Of 9 films with (100) faces that contain phosphorus, one is sought whose electron affinity comes to 4.6 eV, within 0.1 eV. Each candidate is calculated in turn with r2SCAN in GPAW 26.7.0. The crystal structures were relaxed with PBE beforehand. Earlier calculations give the band gap of each candidate:

```
candidate         crystal structure    film  band gap (eV)
Ga5AsP4(100)                   Imm2   3.9 Å          2.178
Al3Ga2As3P2(100)               Imm2   8.0 Å          1.543
Al5As2P3(100)                  Imm2   5.9 Å          0.579
AlGa2As2P(100)                 Imm2   8.0 Å          1.461
Al4GaP5(100)                    I-4  17.4 Å          1.173
AlGa2P2N(100)                  Imm2   7.3 Å          0.774
AlGa4P5(100)                    I-4  17.4 Å          1.420
In3AsP2(100)                  I-4m2   8.5 Å          1.317
Al3Ga2As2P3(100)               Imm2   7.9 Å          1.637
```

Earlier results for films with (100) faces that contain phosphorus show that those with a larger band gap mostly have a smaller electron affinity. This guides the choice among the candidates.

First comes Al3Ga2As3P2(100). Its electron affinity is 4.1 eV. Too low, so the search moves to a smaller band gap. The choice is Al4GaP5(100), with 1.173 eV, which gives 4.6 eV. Its result meets the target of 4.6 eV within the tolerance, and the search among the crystals ends.